Candidates from crystals that contain vanadium with a target mean nearest-neighbour distance

Among 12 crystals that contain vanadium, a mean nearest-neighbour distance of 2.5006 Å (tolerance 0.0100 Å) is sought. Each candidate is calculated in turn with PBE+D3(BJ) using GPAW 26.7.0. Each candidate's mean atomic mass is available in advance, as listed here.

```json
[
  {"candidate": "VAlAs2I2", "structure": "Amm2", "mean atomic mass (u)": 80},
  {"candidate": "VWTe2SeS", "structure": "P3m1", "mean atomic mass (u)": 100},
  {"candidate": "VMo3Se8", "structure": "Pmm2", "mean atomic mass (u)": 81},
  {"candidate": "VS2", "structure": "P6_3/mmc", "mean atomic mass (u)": 38},
  {"candidate": "VBiSe2S2", "structure": "Pm", "mean atomic mass (u)": 80},
  {"candidate": "LaVAs2Cl2", "structure": "Pm", "mean atomic mass (u)": 68},
  {"candidate": "Hf3V2Se10", "structure": "P-3m1", "mean atomic mass (u)": 95},
  {"candidate": "VWS4", "structure": "P-6m2", "mean atomic mass (u)": 61},
  {"candidate": "VGaSe2S2", "structure": "P-4m2", "mean atomic mass (u)": 57},
  {"candidate": "VTeSe", "structure": "P-6m2", "mean atomic mass (u)": 86},
  {"candidate": "VMo3Se3S5", "structure": "P3m1", "mean atomic mass (u)": 61},
  {"candidate": "YVSe4", "structure": "P-6m2", "mean atomic mass (u)": 76}
]
```

The choice follows a trend seen in earlier results for crystals that contain vanadium: where the mean atomic mass is higher, the mean nearest-neighbour distance is mostly larger. The first candidate is VGaSe2S2, with a calculated mean nearest-neighbour distance of 2.3063 Å. Too low. The next choice is VTeSe, whose mean atomic mass is higher at 86 u. It yields 2.5832 Å. Joining the last two results by a straight line, the target corresponds to a mean atomic mass near 77 u. Next is YVSe4, at 76 u, giving 2.6752 Å. The result for YVSe4 lies further from the target, although the mean atomic mass suggested otherwise. The search continues with this in mind. Since the value is above the target, a candidate with a lower mean atomic mass follows: VMo3Se3S5, at 61 u. Result: 2.4177 Å. From the last two points, a linear estimate points to a mean atomic mass of roughly 66 u. LaVAs2Cl2, with 68 u, is the nearest candidate left. Its result is 2.5052 Å. It matches the target of 2.5006 Å. Search complete after five runs.